Here the search is over 13 crystals that contain tungsten for a formation energy of −1.20 eV/atom, allowing 0.10 eV/atom. The calculations are done one at a time with r2SCAN in VASP. From earlier calculations, the mean nearest-neighbour distance of each candidate is already known:

| candidate | structure | mean nearest-neighbour distance (Å) |
|---|---|---|
| Nb2PtIrW4 | Pm | 2.5806 |
| TiTaCo9W | P3m1 | 2.5039 |
| NaScW2O8 | I-4 | 1.8892 |
| Hf2WMoO10 | Pm | 1.8813 |
| SrNiWPbO6 | F-43m | 2.1101 |
| NbWSiC | R3m | 2.2697 |
| VWN2 | Pmm2 | 2.1167 |
| ZrWN2 | P-6 | 2.1014 |
| W2GeC | R-3m | 2.2786 |
| MnW3B8 | Pm | 1.9086 |
| RuWSi | half-Heusler | 2.5032 |
| TaNb3W4 | Cmmm | 2.7507 |
| Nb2WMoAs4 | Pmm2 | 2.5821 |

In crystals that contain tungsten, the mean nearest-neighbour distance and formation energy have tended to move together in earlier results: a larger mean nearest-neighbour distance mostly means a higher formation energy. That guides the search.

The first candidate, Hf2WMoO10, gives −2.79 eV/atom. The value is below the target. A crystal with a larger mean nearest-neighbour distance is needed, so I took W2GeC (mean nearest-neighbour distance of 2.2786 Å), and it gives 0.23 eV/atom. Drawing a straight line through the last two points, the target corresponds to a mean nearest-neighbour distance near 2.0905 Å. The nearest remaining crystal is ZrWN2 (2.1014 Å), which gives −1.17 eV/atom. With this result the crystal counts as a match for −1.20 eV/atom, and no further candidates need to be checked.